Share of Sb replaced by Sn needed for a given lattice parameter c in RuSb2 (Pnnm)

For RuSb2 (Pnnm), the share of Sb replaced by Sn is sought at which the lattice parameter c comes to 3.2056 Å (within 0.0010 Å). The runs use MACE-MPA-0 in MACE 0.3.16. Only the settings 0, 6.25, 12.5 and 25 % are available for runs.

At 0 % the first run gives 3.2193 Å.

With the first run at the edge of the range already too high, the remaining candidates all lie on one side. The next is 6.25 %, with 3.2123 Å.

A straight line through the last two runs reaches the target at about 12.2 %. The nearest available setting is 12.5 %, which gives 3.2055 Å.

That is within the tolerance. The search stops here, after three runs.